Runs at different values of the biaxial strain in its plane were performed with MACE-MPA-0 in MACE 0.3.16 in order to bring the mean nearest-neighbour distance of Zr2HfSnTe8 (single layer) to 2.9078 Å, within 0.0010 Å. Only the settings -1.6, -0.8, 0, +0.8 and +1.6 % could be sampled in the runs.

A first run at +0.8 % gives 2.9248 Å.
The last value was found to be too high. This points to the side of 0 %, because stretching a crystal usually moves its atoms apart, and a value of 2.9191 Å was obtained with that setting.
A linear estimate from the last two runs places the target at about −1.59 %. The calculation is therefore performed at −1.6 %, the closest available setting, and yields 2.9081 Å.
The result therefore agrees with the target of 2.9078 Å within the tolerance, so no further runs were made. In total, three runs were required.

All runs described above are listed in the following table in the order in which they were performed.

| strain (%) | mean nearest-neighbour distance (Å) |
|---|---|
| 0.8 | 2.9248 |
| 0 | 2.9191 |
| −1.6 | 2.9081 |